Among 9 crystals of four elements, a crystal with a minimum direct gap of 1.86 eV, within 0.10 eV, was sought. Candidates were calculated one after another using HSE06@PBE in GPAW. Structural relaxation had been done earlier with PBE, and those structures were used as input.

The table below gives the known mean atomic mass of each candidate.

```
candidate	mean atomic mass (u)
LiNbGeO5 (Pnma)	31.6
CdPbTeSe (Pmm2)	131.5
Cs2Li2SiO4 (P-1)	41.3
Na2Li2TeSe3 (P3m1)	53.0
AlGaBN3 (C222_1)	24.9
Ba2CaMoO6 (Fm-3m)	50.7
YZnAsO (P4/nmm)	61.3
Sr2Hf3PbO9 (P4/mmm)	70.8
YAlGa2N4 (Cm)	38.9
```

The choice was guided by earlier results for crystals of four elements: in most of them, a higher mean atomic mass came with a smaller minimum direct gap.

The first candidate was AlGaBN3, with a minimum direct gap of 4.71 eV. The value was too high. The search moved to a higher mean atomic mass with Sr2Hf3PbO9 (70.8 u), which gave 4.56 eV. Being too high, the value called for a crystal with a higher mean atomic mass. CdPbTeSe, at 131.5 u, was chosen and gave 1.80 eV. This crystal was accepted as the one sought, which ended the search.